Here 12 chlorine-doped crystals are screened for a substitution energy of 4.1 eV, with a tolerance of 0.2 eV, by calculating one candidate after the other with r2SCAN in VASP 6.6.1. The table below lists the distance to the site's neighbours for each candidate, taken from earlier calculations.

| candidate | crystal structure | defect | mean distance to neighbours (Å) |
|---|---|---|---|
| KLaTi2O6 | P4/mmm | Cl-doped, cell of 40 atoms | 2.3122 |
| Pt3Se4S2 | – | Cl-doped, sheet, cell of 27 atoms | 2.6534 |
| HfS2 | – | Cl-doped, sheet, cell of 36 atoms | 2.6948 |
| LiBO2 | P2_1/c | Cl-doped, cell of 32 atoms | 1.9220 |
| Al2GaF9 | Cmmm | Cl-doped, cell of 24 atoms | 2.1785 |
| Sb4Te3Se3 | – | Cl-doped, sheet, cell of 20 atoms | 3.1459 |
| SiC | P6_3mc | Cl-doped, cell of 32 atoms | 2.3768 |
| Zr2As3Se | P4mm | Cl-doped, cell of 24 atoms | 2.9016 |
| FeF3 | R-3c | Cl-doped, cell of 32 atoms | 2.2826 |
| BaIr2B2 | I4/mmm | Cl-doped, cell of 25 atoms | 2.8570 |
| Zn2SeS | R3m | Cl-doped, cell of 32 atoms | 2.5726 |
| Cd4Hg2Se5S | P3m1 | Cl-doped, cell of 36 atoms | 2.9092 |

The choice of candidates is guided by earlier results for chlorine-doped crystals, in which a larger distance to the site's neighbours has mostly gone together with a lower substitution energy.

The search begins with Cl-doped BaIr2B2, for which the substitution energy is -0.2 eV. That is too low, so the next candidate should have a distance to the site's neighbours that is smaller: Cl-doped Al2GaF9, with 2.1785 Å. It gives 4.0 eV. This is the crystal we were looking for, so the search stops here.